I searched 13 crystals that contain magnesium for a band gap of 2.68 eV, allowing 0.10 eV either way, calculating one candidate at a time with revPBE in ABINIT. The geometries were relaxed with PBEsol in a separate step before I ran these calculations.

Each candidate is listed below with its mean atomic mass, known in advance.

<table>
<tr><th>candidate</th><th>structure</th><th>mean atomic mass (u)</th></tr>
<tr><td>Mg2ZrTiO6</td><td>I4/m</td><td>28</td></tr>
<tr><td>MgHg4Te5</td><td>I-4m2</td><td>146</td></tr>
<tr><td>MgCuO2</td><td>P-6m2</td><td>30</td></tr>
<tr><td>MgSnO2</td><td>P-6m2</td><td>44</td></tr>
<tr><td>Mg3CdO4</td><td>Pm-3m</td><td>31</td></tr>
<tr><td>MgHg4Se5</td><td>I-4m2</td><td>122</td></tr>
<tr><td>MgZnO2</td><td>P3m1</td><td>30</td></tr>
<tr><td>MgZnO2</td><td>P-6m2</td><td>30</td></tr>
<tr><td>MgAlGaO4</td><td>Imma</td><td>26</td></tr>
<tr><td>MgAl4CdS8</td><td>F-43m</td><td>36</td></tr>
<tr><td>MgZnO2</td><td>P4/mmm</td><td>30</td></tr>
<tr><td>MgHg4S5</td><td>I-4m2</td><td>99</td></tr>
<tr><td>Mg2OsH6</td><td>Fm-3m</td><td>27</td></tr>
</table>

In my earlier results for crystals that contain magnesium, those with a higher mean atomic mass mostly have a smaller band gap. I used this to guide the choice, but only within crystals that contain magnesium.

1. First I calculated MgAlGaO4 and got 4.09 eV.
2. Too high. I picked MgSnO2 next, with a higher mean atomic mass of 44 u, and obtained 0.00 eV.
3. The last two results place the target at a mean atomic mass of about 32 u on a straight line. Nearest among the remaining crystals is Mg3CdO4 (31 u), which gave 1.22 eV.
4. That is too low, so I moved to a crystal with a lower mean atomic mass: Mg2OsH6, at 27 u. It gave 3.38 eV.
5. The value lies above the target, so I went on to MgCuO2, whose mean atomic mass is higher (30 u). It gave 0.00 eV.
6. The result was below the target, so the next run was Mg2ZrTiO6, with its lower mean atomic mass of 28 u. It gave 2.76 eV.

Since this result is within the tolerance, I stopped here. This is the crystal the search was for.